Which biaxial strain in the plane normal to [001] gives AlP (zinc blende) a pressure of 2.2 GPa within 0.2 GPa? Calculations with r2SCAN in the unnamed code answer this. No settings other than -2.27, +0.44, +1.86, +2.49 and +3.1 % can be run.

We start at +0.44 % and obtain -0.4 GPa. Because stretching a crystal lowers the pressure in it, a value that is too low points to -2.27 % as the next setting. That run gives 2.2 GPa. That matches the target of 2.2 GPa within the tolerance, and the search stops here.